A search among crystals of space group P1 that contain selenium for a given volume per atom

We calculate the volume per atom of 8 crystals of space group P1 that contain selenium one after the other with PBE in VASP, until a value lies within 0.2 Å³ of 25.6 Å³.

The mean atomic mass of each candidate, known beforehand, is listed here.

```
candidate     mean atomic mass (u)
ZnCdSe4S2                       70
Zn2CdSe3                        80
TiGeSe4                         73
Sn4Se3S                         93
ZnBe3Se                         34
Mg5Se2                          40
In5Bi7Te5Se7                   134
ZnInCdAgSe4                     90
```

The search draws on a trend seen earlier for crystals of space group P1 that contain selenium: a higher mean atomic mass mostly comes with a larger volume per atom.

For ZnBe3Se, the first candidate, the volume per atom comes out at 13.9 Å³.

Too low. Next is Sn4Se3S, whose mean atomic mass is higher at 93 u. Result: 27.6 Å³.

The last two results, on a straight line, place the target near a mean atomic mass of 84 u. We take Zn2CdSe3, the closest of the rest at 80 u, and obtain 25.6 Å³.

With this result the crystal in question is found, after three runs.